Which of 11 crystals that contain zirconium has a density of states near the Fermi level of 0.266 states/eV per atom, to within 0.020 states/eV per atom? We calculate the density of states near the Fermi level one candidate at a time with PW91 in Quantum ESPRESSO. The structures used here come from an earlier relaxation with PBE.

Each candidate's mean atomic mass is available in advance, as listed below.

```
candidate,structure,mean atomic mass (u)
ZrHfNb2WN5,Imm2,70.9
ZrHfTaNb2N5,Imm2,70.7
ZrInCuBi,P4/nmm,119.6
ZrPd5,F-43m,103.9
Zr3NbC4,R-3m,51.8
Zr2HfN3,I4/mmm,67.2
ZrIr3,Cu3Au type,167.0
Zr2Hf2NbN5,I4/mmm,70.2
Zr2CN,R-3m,52.1
ZrCu6Mo,Pmm2,71.1
ZrCu6W,Pmm2,82.0
```

In earlier results for crystals that contain zirconium, a higher mean atomic mass usually came with a higher density of states near the Fermi level. The search makes use of this.

1. First we calculate Zr2HfN3 and obtain 0.318 states/eV per atom.
2. We need a lower value, so we choose Zr2CN with its lower mean atomic mass of 52.1 u. It gives 0.261 states/eV per atom.

So this is the crystal that matches the target of 0.266 states/eV per atom, and the search ends.